The question is which of 10 crystals that contain hydrogen has a mean nearest-neighbour distance within 0.030 Å of 2.133 Å. PBE calculations in GPAW are done for one candidate at a time.

Each candidate is listed below with its known mean atomic mass.

```
candidate            mean atomic mass (u)
In2H2ClF3 (Fmmm)                    40.51
Al3GaH12 (R-3m)                     10.17
Sr2CoH6 (Fm-3m)                     26.69
Rb2Sn2H5Br (P4/mmm)                 49.33
InH2F (P4/mmm)                      33.96
RbAlH4 (I-4m2)                      19.41
Cs2RbBiH6 (Fm-3m)                   56.63
CsNaMnH6 (F-43m)                    24.10
VSnH3 (Cmcm)                        34.54
LiScCoH5 (P4/nmm)                   14.48
```

Earlier results for crystals that contain hydrogen show that those with a higher mean atomic mass mostly have a larger mean nearest-neighbour distance. This was used to guide the choice.

Starting with LiScCoH5, the calculated mean nearest-neighbour distance is 1.723 Å. Too low a value calls for a higher mean atomic mass. The next candidate, VSnH3 with 34.54 u, gives 1.789 Å. The value is under the target. Next is Cs2RbBiH6, whose mean atomic mass is higher, at 56.63 u. The result is 2.515 Å. From the last two results, a linear estimate gives roughly 45.01 u for the mean atomic mass. The candidate left that comes nearest is Rb2Sn2H5Br (49.33 u). It gives 2.473 Å. The value exceeds the target. Next is In2H2ClF3, whose mean atomic mass is lower, at 40.51 u. The result is 2.052 Å. Based on the results and the rule used to guide the search, the crystal sought should have a mean atomic mass between 40.51 u and 49.33 u. None of the remaining candidates falls within these limits, so the search was stopped. The nearest value came from In2H2ClF3 (2.052 Å).